MgCo6Ge6 (P6/mmm): finding the strain along [11-20] under uniaxial stress that gives the wanted volume per atom

We look for the strain along [11-20] under uniaxial stress at which the volume per atom of MgCo6Ge6 (P6/mmm) reaches 12.763 Å³, within 0.010 Å³, and answer this with r2SCAN calculations in VASP. We restrict the search to 0, +1.2, +2.4 and +3.6 %, since the setup allows runs at these settings only.

We begin with a run at +2.4 %, which gives 12.944 Å³. The result so far is too high. Since stretching a crystal usually gives it more volume, the search moves to 0 %, which gives 12.763 Å³. The result matches 12.763 Å³ within the tolerance, and the search stops after two runs.